Among 14 crystals of space group Amm2, one with a longitudinal speed of sound of 4.603 km/s (tolerance 0.100 km/s) is sought. The longitudinal speed of sound is calculated candidate by candidate using PET-MAD-S 1.6 in UPET.

Each candidate's mean nearest-neighbour distance is already known from earlier work and is given in the table below.

```
candidate    mean nearest-neighbour distance (Å)
VInPb2O6                                  1.9615
Nb6Si2CN3                                 2.2971
La2Mg3Cd5                                 2.8991
AlIn3SbP3                                 2.4980
SrCa3Zn2P4                                2.4714
ThLaW2B8                                  2.0469
TaWMoN3                                   2.1771
AlGa3Sb2P2                                2.4693
Ca2AgPb                                   3.1683
Sc5ZrVTe2                                 2.8634
AgRu5WMo                                  2.6649
CdHg3SeS3                                 2.5712
VAlPb2O6                                  1.9445
In2Ag7Au2Sn                               2.9110
```

In earlier results for crystals of space group Amm2, those with a larger mean nearest-neighbour distance have mostly had a lower longitudinal speed of sound. This trend, which holds for crystals of space group Amm2, is used to guide the choice. The first calculation, for La2Mg3Cd5, gives a longitudinal speed of sound of 3.458 km/s. As the result is too low, the search moves to a smaller mean nearest-neighbour distance, choosing CdHg3SeS3 (2.5712 Å). This gives 3.183 km/s. Contrary to the rule of thumb, CdHg3SeS3 takes the value further from the target. Evidently the mean nearest-neighbour distance is not the only factor. As the result is too low, the search moves to a smaller mean nearest-neighbour distance, choosing TaWMoN3 (2.1771 Å). This gives 5.895 km/s. Drawing a straight line through the two latest results gives a mean nearest-neighbour distance of about 2.3648 Å. Nb6Si2CN3, with 2.2971 Å, is the nearest of those remaining and gives 6.777 km/s. Nb6Si2CN3 goes against the expected trend, moving the result away from the target. Other factors besides the mean nearest-neighbour distance must matter. As the result is too high, the search moves to a larger mean nearest-neighbour distance, choosing AlIn3SbP3 (2.4980 Å). This gives 4.636 km/s. This crystal is therefore the one that was looked for, and no further candidates need checking.